Target: an elastic constant C12 of 27.78 GPa within 3.00 GPa. Candidates: 12 crystals of space group P3m1. Calculations: PET-MAD-S 1.6, UPET 0.3.1, one at a time. Volume per atom of the candidates, from earlier calculations:

| candidate | volume per atom (Å³) |
|---|---|
| Zn6TeSe2S3 | 22.061 |
| SiPbC2 | 14.201 |
| AuPdSnSb | 21.905 |
| TaMo2CN2 | 10.492 |
| Al2Ga2SbAs3 | 24.349 |
| BeHgS2 | 19.612 |
| Ge2Pb9C | 34.365 |
| Ga2SbAsN2 | 17.310 |
| Ga5In3Sb8 | 31.197 |
| Ga3AsPN | 17.953 |
| Zn2Ga5Ge | 19.739 |
| CsTiTlBr6 | 33.561 |

Earlier results for crystals of space group P3m1 show that those with a larger volume per atom mostly have a lower elastic constant C12. This guides the choice among the candidates. First candidate: AuPdSnSb, with an elastic constant C12 of 65.70 GPa. Too high, so a crystal with a larger volume per atom is next: Ga5In3Sb8, with volume per atom 31.197 Å³. It gives 29.32 GPa. This meets the target of 27.78 GPa, so the search ends with this crystal.